Among 13 crystals of three elements, the one with a phonon-limited resistivity at 300 K of 14.4 μΩ cm, within 1.0 μΩ cm, was sought by calculating one candidate after another with PBEsol in the unnamed code.

Previous calculations supply the Drude plasma energy for all candidates, listed in the table that follows.

```
candidate     structure  Drude plasma energy (eV)
Nb2GaC             R-3m                       4.9
VRuGe             P-6m2                       5.2
Mo2BAs            P-6m2                       4.2
HfNbSi2          P4/mmm                       4.4
La3ScO            Pm-3m                       4.2
CoAuSn4          P4/mmm                       5.0
TaAl3Ni2         P4/mmm                       4.8
Al2PtRu          P4/mmm                       4.8
InAgAu     half-Heusler                       8.1
HfTiN            Pmn2_1                       3.7
AlCu2Ag            P4mm                       8.2
ZrTaN2            P-6m2                       4.5
Ti3Ru2Mo         P4/mmm                       5.6
```

For crystals of three elements, previous results indicate that the phonon-limited resistivity at 300 K is mostly lower when the Drude plasma energy is higher, and the search made use of this.

1. The first candidate is Mo2BAs, whose phonon-limited resistivity at 300 K comes out as 21.1 μΩ cm.
2. To bring the value down, the search moves to a higher Drude plasma energy and takes TaAl3Ni2 (4.8 eV), which gives 14.1 μΩ cm.

This is the crystal that was sought, and the search ends here.